# Search among crystals that contain ruthenium for a given longitudinal speed of sound

The aim is to find which of 14 crystals that contain ruthenium has a longitudinal speed of sound of 6.71 km/s, within 0.06 km/s. The longitudinal speed of sound is calculated for one candidate at a time with PBEsol in GPAW 26.7.0.

The mean atomic mass is already known for every candidate and is listed below.

| candidate | mean atomic mass (u) |
|---|---|
| TaCoRhRu (Pmmm) | 111.0 |
| TaRuGe (P-6m2) | 118.2 |
| NiRu2Mo (P-6m2) | 89.2 |
| TaVRu2 (P4/mmm) | 108.5 |
| Nb2RuMo (P4/mmm) | 95.7 |
| VRuN (P4/nmm) | 55.3 |
| Ru3Sb (Cu3Au type) | 106.2 |
| TiRu (CsCl type) | 74.5 |
| NbAlCoRu (P4mm) | 70.0 |
| Al2NiRu (P4/mmm) | 53.4 |
| Ta2RuW (P4/mmm) | 161.7 |
| Ru2SiGe (P2_1) | 75.7 |
| TiRu2W (P4/mmm) | 108.5 |
| GaRu (CsCl type) | 85.4 |

The candidates are crystals that contain ruthenium. For such crystals that contain ruthenium, earlier results link a higher mean atomic mass with a lower longitudinal speed of sound in most cases. The choice relies on this link. The first candidate is Nb2RuMo, with a longitudinal speed of sound of 6.12 km/s. To bring the value up, TiRu is calculated next, with a lower mean atomic mass of 74.5 u. It yields 6.67 km/s. With this result the target of 6.71 km/s is met, and the search stops after two runs.